Which of 14 crystals that contain tin has an effective electron mass of 0.618 mₑ, to within 0.020 mₑ? To answer this, the effective electron mass is calculated for individual candidates in turn, using GLLB-SC in GPAW. All crystal structures had been relaxed with r2SCAN before the present calculations were made. Values of the band gap from earlier calculations are available for all candidates and are tabulated below.

```
candidate   structure  band gap (eV)
Si3Sn3N8          P-6           2.99
GeSnSeS           R3m           0.64
MgCdSnS3         P3m1           1.40
Sr2SnS4          Ama2           4.59
HfTiSn2S8        C2/m           0.92
TiSnS4         P222_1           2.83
TiSnS4            I-4           2.07
Ag3SnP7        P2_1/m           0.98
SnSiO4           Pmma           5.26
ZrSnTeS3           P1           1.75
Si8Ge3Sn           C2           0.81
GeSnS4            I-4           3.84
Tl2SnAs2S6        P-3           1.99
Si8GeSn3           C2           0.65
```

Among crystals that contain tin, a larger band gap has in earlier results mostly gone with a larger effective electron mass. The choice of candidates is guided accordingly.

1. Starting with Tl2SnAs2S6, the calculation yields an effective electron mass of 0.413 mₑ.
2. With the result too low, a candidate with a larger band gap is selected, namely GeSnS4 at 3.84 eV. It yields 0.451 mₑ.
3. Since the result falls short of the target, the next candidate should have a larger band gap. This is SnSiO4 (5.26 eV), which gives 0.619 mₑ.

The search is therefore complete, with this crystal as the result after three runs.